Which of 10 crystals of four elements has a maximum zone-centre phonon frequency without LO shift of 733.1 cm⁻¹, within 20.0 cm⁻¹? We calculated the maximum zone-centre phonon frequency without LO shift one candidate at a time with SevenNet-0+D3(BJ) in SevenNet. Earlier calculations give the volume per atom of each candidate, listed below.

| candidate | structure | volume per atom (Å³) |
|---|---|---|
| Sc2ZnSiO6 | P2_1/c | 9.761 |
| Ga4TeSe2S | P3m1 | 25.032 |
| KLaZr2O6 | Amm2 | 14.484 |
| KNa4LiSb2 | R-3m | 28.578 |
| BiSb3Te3S3 | Cm | 27.931 |
| In2BiSbTe6 | R3m | 31.224 |
| Sb4TeSe4O | Cm | 26.739 |
| Sb2As2Te3Se3 | Cm | 26.710 |
| YAgSO | Pmm2 | 18.574 |
| GaSbTeSe2 | R3m | 25.492 |

The choice is guided by earlier results for crystals of four elements, in which a larger volume per atom mostly came with a lower maximum zone-centre phonon frequency without LO shift.

Starting with GaSbTeSe2, we obtain 193.2 cm⁻¹. The value is below the target, and the next candidate therefore has a smaller volume per atom. For KLaZr2O6, with 14.484 Å³, the result is 752.5 cm⁻¹. This lies within the tolerance around the target of 733.1 cm⁻¹, so this crystal is the one sought, found after two runs.